# Share of Ga replaced by Al required for a given formation energy of Ga2BiSb (I-42d)

The aim is to find the share of Ga replaced by Al at which Ga2BiSb (I-42d) has a formation energy of 0.0456 eV/atom, within 0.0030 eV/atom. The formation energy is calculated with PET-OMat-S+D3(BJ) in UPET. The settings at which a run can be performed are 0, 25, 50, 75 and 100 %, and no intermediate values are available.

Starting point: 25 %, with a result of 0.0291 eV/atom.

The result falls short of the target, and one run gives no direction. The second run, at 0 %, yields 0.0119 eV/atom.

A straight line through the last two runs reaches the target at about 49 %. The nearest available setting is 50 %, which gives 0.0443 eV/atom.

With this result inside the tolerance of the target, the search is complete.

All runs are collected in the following table in chronological order.

\begin{tabular}{lr}
\hline
share replaced (\%) & formation energy (eV/atom) \\
\hline
25 & 0.0291 \\
0 & 0.0119 \\
50 & 0.0443 \\
\hline
\end{tabular}